Search over biaxial strain in the (100) plane for a target band gap of K2NbSbO6 (Pmm2)

For K2NbSbO6 (Pmm2), the question was at which biaxial strain in the (100) plane its band gap would equal 1.08 eV, within 0.05 eV. It was answered with PBEsol calculations run in VASP. No runs were possible at settings other than -3, -2, -1 and 0 %.

At 0 %, the first result was 0.64 eV. Because the first run had already used an extreme setting and its value was too low, the search could only move in one direction. The next run used -2 %, which gave 0.99 eV. This moved toward the target without reaching it, so the search continued in the same direction to -3 %, which gave 1.22 eV. The search ended without a match. Settings -3 % and -2 % are neighbours, and their results bracketed 1.08 eV, yet both fell outside the tolerance. -2 % came closest at 0.99 eV, and linear interpolation placed the target near -2.4 %.